### The change in volume per atom of HgTe (rock salt) as a function of pressure: locating the target

This part of the work searches over pressure for HgTe (rock salt) until its change in volume per atom matches -6.457 % to within 0.300 %, using MACE-MPA-0 calculations in MACE. The available settings are 1, 2, 3 and 4 GPa, and nothing in between can be run.

We started at 2 GPa and got -3.980 %. Too high so far. To see which way the value moves, we ran a second point at 3 GPa and got -5.666 %.

The value moved toward the target but fell short, so the next run is further along, at 4 GPa, giving -7.187 %. Settings 3 GPa and 4 GPa are neighbours, and the target of -6.457 % lies between their results, but neither result is within the tolerance. The closest is 4 GPa, with -7.187 %. A straight line between the two results reaches -6.457 % at about 3.5 GPa.